**Which share of Si replaced by Ge sets the lattice parameter b of Si2N2O (Cmc2_1) to a given value**

The aim is the share of Si replaced by Ge at which Si2N2O (Cmc2_1) has a lattice parameter b of 5.6964 Å (tolerance 0.0100 Å). Runs were done with SevenNet-0 in SevenNet 0.13.0. The setting can only take the values 0, 25, 50, 75 and 100 %.

First run, at 25 %: 5.6219 Å.

That is too low, and one run does not show which direction helps, so I ran 75 % as well: 5.7655 Å.

A straight line through the last two runs hits the target at about 51 %. The nearest available setting is 50 %, which gives 5.6967 Å.

That is within the tolerance of the target, so the search stops here after three runs.

Each run mentioned above is listed below, in the order it was performed.

```
share replaced (%)   b (Å)
25                  5.6219
75                  5.7655
50                  5.6967
```